# Dependence of the density of Ba4PdO6 (R-3c) on biaxial strain in the (10-10) plane

Calculations with LAK, performed in VASP, are used to determine the biaxial strain in the (10-10) plane at which Ba4PdO6 (R-3c) attains a density of 6.104 g/cm³, within 0.009 g/cm³. The setting can take only the values 0, +0.8, +1.6 and +2.4 %, and no others are available for calculation.

A first calculation at 0 % gives a value of 6.275 g/cm³. At this stage the result was too high. It is known that stretching a crystal usually lowers its density. Accordingly, the search moved to +1.6 %, where the calculated value was 6.158 g/cm³. Drawing a straight line through the two latest results gives about +2.34 % for the target. The run is made at +2.4 %, the nearest available setting, and yields 6.099 g/cm³. This result lies within the tolerance, and the search ended.